Calculations with PET-OMat-S, run in UPET 0.3.1, are used here to find the share of Se replaced by S that brings the transverse speed of sound of MgSe (zinc blende) to 2.5 km/s within 0.1 km/s. Runs are possible at 0, 25, 50 and 100 %, and at no other settings.

To begin with, a calculation at 100 % yields 3.1 km/s. With the first run at a limit of the range and its value too high, the remaining candidates all lie on one side. Trying 50 % next gives 2.5 km/s. Close enough: the search is complete.